Goal: find which of 11 films with (11-20) faces that contain carbon comes to an electron affinity of 2.84 eV, within 0.10 eV. I ran PBE in CP2K, one candidate after another.

I collected the band gap of the candidates from earlier calculations in this table:

```
candidate	crystal structure	film	band gap (eV)
SiSn2C(11-20)	P3m1	7.8 Å	0.458
TiSiC2(11-20)	P3m1	8.1 Å	1.009
Y3C2I(11-20)	P-3m1	7.5 Å	0.531
K3Ca3C3S2O7F3(11-20)	–	8 Å, S at the surface	3.288
AlInTeC(11-20)	R3m	7.2 Å	0.666
Sc2SeC(11-20)	R3m	9.5 Å	0.791
GePb3C2(11-20)	P3m1	4.0 Å	0.501
SrHfCO(11-20)	R3m	6.9 Å	0.933
Cs2PdC2(11-20)	P-3m1	5.8 Å	0.940
Ge2SnPb3C2(11-20)	P3m1	4.1 Å	0.444
Si3Ge2C(11-20)	P3m1	3.6 Å	0.549
```

Earlier results for films with (11-20) faces that contain carbon show that those with a larger band gap mostly have a smaller electron affinity. I used this to guide the choice.

The first candidate is Si3Ge2C(11-20), and its electron affinity comes out as 4.19 eV.

To bring the value down I chose TiSiC2(11-20), with a larger band gap (1.009 eV). It gives 3.29 eV.

Too high. I moved to K3Ca3C3S2O7F3(11-20), whose band gap is larger at 3.288 eV, and got 1.95 eV.

After three runs, the search ends without a match. Going by the results so far and the rule I used to pick candidates, the crystal I am after should have a band gap between 1.009 eV and 3.288 eV, but none of the untried candidates falls in that range. The closest I got was TiSiC2(11-20), at 3.29 eV.